## Search for a specified linear thermal expansion coefficient at 300 K in crystals of space group R3m that contain tellurium

This section identifies which of 13 crystals of space group R3m that contain tellurium reaches a linear thermal expansion coefficient at 300 K of 5.8 ×10⁻⁶/K to within 0.5 ×10⁻⁶/K. Each candidate is calculated in turn with PBEsol in VASP 6.6.1. The shear modulus of each candidate is known from earlier calculations and is listed below.

```
candidate  shear modulus (GPa)
Zn2TeSe                   25.7
GePbTeSe                  27.8
SnTe                      30.7
MgPbTeSe                  26.3
Cd2TeS                    15.0
SnPbTeSe                  29.6
ZnCdTe2                   17.8
HgZnTe2                   17.6
Hg2TeSe                   13.8
MgZnTe2                   16.1
ZnHgTeS                   20.4
HgCdTe2                   14.1
ZnBeTeSe                  34.1
```

The choice of candidates follows a trend from earlier results for crystals of space group R3m that contain tellurium: a higher shear modulus mostly comes with a larger linear thermal expansion coefficient at 300 K. HgZnTe2 is calculated first and gives a linear thermal expansion coefficient at 300 K of 7.6 ×10⁻⁶/K. To lower the result, we select Cd2TeS, with a lower shear modulus of 15.0 GPa. Its value is 5.5 ×10⁻⁶/K. This crystal meets the target, and no further candidates are examined.